**Finding a target in-plane stress for MgS (rock salt) by varying the biaxial strain in the (001) plane**

Here we search for the biaxial strain in the (001) plane that gives MgS (rock salt) an in-plane stress of 1.991 GPa, with a tolerance of 0.400 GPa, by running LDA calculations in VASP 6.6.1. Runs are available at -2, -1, +1 and +2 % and at no other settings.

The first run, at -2 %, gives -4.232 GPa. The result is too low, and more stretching needs more tensile stress. Following that, we choose -1 % for the next run and obtain -1.979 GPa. A straight line through the last two runs reaches the target at about +0.8 %. The nearest available setting is +1 %, which gives 1.741 GPa. This is within the tolerance of the target, so the search ends here after three runs.